Which of 10 crystals of three elements has a density of 5.83 g/cm³ (tolerance 0.20 g/cm³)? Candidates are evaluated sequentially with PBE+rVV10L in VASP.

Prior values of mean atomic mass for every candidate are given in the table below.

| candidate | mean atomic mass (u) |
|---|---|
| Ta2Ni3Ru3 (Pmmm) | 105.1 |
| Sc2InN3 (I4/mmm) | 41.1 |
| TiSn2Te6 (P-3m1) | 116.8 |
| Mn3RhN (Pm-3m) | 56.3 |
| Zr2SiAs (Pmn2_1) | 71.4 |
| PbTiO3 (cubic perovskite) | 60.6 |
| Hf3GeO8 (C2/m) | 61.3 |
| Ge2N2O (Cmc2_1) | 37.9 |
| Ti2AlRu (P3m1) | 55.9 |
| MgZnO2 (P-4m2) | 30.4 |

Earlier results for crystals of three elements show that a higher mean atomic mass mostly accompanies a higher density. This trend guides the choice of candidates. The search starts with TiSn2Te6: 6.46 g/cm³. This is above the target, so the next candidate has a lower mean atomic mass: Ta2Ni3Ru3, with a mean atomic mass of 105.1 u. It gives 12.95 g/cm³. Contrary to the rule, the result for Ta2Ni3Ru3 is further from the target. Mean atomic mass therefore does not fully control the result. Since the result is too high, the next candidate has a lower mean atomic mass. MgZnO2, with 30.4 u, gives 4.16 g/cm³. The last two points, taken as linear, give a mean atomic mass of about 44.6 u for the target. The nearest remaining candidate, Sc2InN3 with 41.1 u, gives 5.71 g/cm³. This crystal is therefore identified as the one sought, and no further candidates are examined.